### Which of the crystals of space group F-43m reaches the wanted Fermi velocity

The aim here is to find which of 11 crystals of space group F-43m has a Fermi velocity of 3.19 ×10⁵ m/s within 0.30 ×10⁵ m/s, calculating the Fermi velocity with LDA in GPAW for one candidate at a time.

The following table gathers the mean nearest-neighbour distance of the candidates, taken from earlier calculations.

```
candidate  mean nearest-neighbour distance (Å)
LiMgPdSn                                 2.751
TaMnAlNi                                 2.541
ScAlCdPt                                 2.790
LiMgPtSn                                 2.750
Li2AlPd                                  2.587
Li2GaPd                                  2.575
Li2PdSb                                  2.697
Fe2CoGe                                  2.415
InCoCuAu                                 2.634
Li2InPd                                  2.698
Li2GaAu                                  2.635
```

Among crystals of space group F-43m, a larger mean nearest-neighbour distance has mostly gone along with a higher Fermi velocity in earlier results, which served as a guide in this search.

LiMgPtSn is taken first, and its Fermi velocity comes to 9.88 ×10⁵ m/s.

To bring the value down, the search moves to a smaller mean nearest-neighbour distance and takes TaMnAlNi (2.541 Å), which gives 3.00 ×10⁵ m/s.

This crystal meets the target within the tolerance and ends the search.